This search asks which strain along [110] under uniaxial stress gives Tl2CdSnTe4 (I-42m) a uniaxial stress of -0.30 GPa, within 0.04 GPa. The calculations are done with PBE in VASP. Runs can be done at -1.5, -0.75, +0.75 and +1.5 %, but not at any setting in between or beyond.

At +0.75 %, the first result is 0.19 GPa. Physics helps here: more stretching needs more tensile stress. As the current value is too high, we move to -1.5 %. The result is -0.41 GPa.

From a straight line through the two latest results, the target should be reached at about -1.09 %. Running at -0.75 %, the nearest option, gives -0.20 GPa. None of the available settings works. The target of -0.30 GPa falls between the results for the neighbours -1.5 % and -0.75 %, and both miss by more than the tolerance. Of the two, -0.75 % comes closest with -0.20 GPa. A straight line between the results suggests about -1.11 %.